Which of 8 crystals of space group P4/mmm has a Fermi velocity of 7.2 ×10⁵ m/s, within 0.1 ×10⁵ m/s? The Fermi velocity is calculated with revPBE in GPAW 26.7.0, one candidate at a time. Known values of the volume per atom, from previous calculations, for all candidates:

```
candidate  volume per atom (Å³)
ZrZn2Al                  17.137
Sc2ZnSi                  18.636
AlNi                     12.332
TiTaN2                   10.360
ZrMoC2                   11.662
TaNbC2                   11.336
AgHgO                    19.560
Ti2CN                    10.023
```

Earlier results for crystals of space group P4/mmm show that those with a larger volume per atom mostly have a lower Fermi velocity. This guides the choice of candidates.

The first candidate is TiTaN2. Its Fermi velocity comes out as 8.4 ×10⁵ m/s. Since the value is above the target, the search moves to a larger volume per atom. AlNi, at 12.332 Å³, yields 7.2 ×10⁵ m/s. This crystal is the one sought, and the search stops after two runs.